### Finding the pressure that gives CoRuSi2 (P4/mmm) a chosen Fermi velocity

The aim here is a Fermi velocity of 3.98 ×10⁵ m/s for CoRuSi2 (P4/mmm), to within 0.01 ×10⁵ m/s, by adjusting the pressure. Each trial is a calculation with PBEsol in VASP 6.6.1. It helps to keep in mind that the calculations cover just 0, 3, 6, 9 and 12 GPa, and nothing beyond these settings.

At 0 GPa, the starting point, the result is 3.90 ×10⁵ m/s. The first run already used a setting at one end of the available range, and its result came out too low. That leaves only settings on one side to try, so the next run uses 3 GPa. It gives 3.93 ×10⁵ m/s. A linear estimate from the last two runs puts the target near 8.0 GPa. The nearest setting we can use is 9 GPa, and it yields 3.99 ×10⁵ m/s. This is close enough to the target of 3.98 ×10⁵ m/s, so the search stops after three runs.